**Finding the biaxial strain in the (001) plane that gives InP (zinc blende) a chosen minimum optical phonon frequency**

For InP (zinc blende), we want the biaxial strain in the (001) plane that gives a minimum optical phonon frequency of 302.7 cm⁻¹ within 0.7 cm⁻¹. Calculations with LDA in SIESTA settle this. We can run the calculations at -2, -1, +1 and +2 %, and at no other settings.

At -1 %, the first result is 310.1 cm⁻¹. We are above the target and cannot yet tell which way to move, so we run at -2 %. The result is 312.5 cm⁻¹.

From the last two runs, a linear estimate places the target at about +2.1 %. At +2 %, the nearest available setting, we obtain 297.8 cm⁻¹. A linear estimate from the last two runs puts the target near +0.7 %. We run at +1 %, the closest setting available, and get 302.7 cm⁻¹. This meets the target of 302.7 cm⁻¹ within the tolerance, so no further runs are needed. In total the search took four runs.